The share of Na replaced by Mg at which Na (hcp) attains a maximum zone-centre vibration frequency of 238.44 cm⁻¹, within 6.00 cm⁻¹, is sought through calculations with PBEsol in VASP 6.6.1. The computed data cover only the settings 0, 16.7, 66.7, 83.3 and 100 %.

At 100 % the result is 257.25 cm⁻¹. A value above the target at the outermost setting leaves settings on one side only. The next, 83.3 %, yields 239.05 cm⁻¹. As this lies within the tolerance, no further runs are needed. The search took two runs.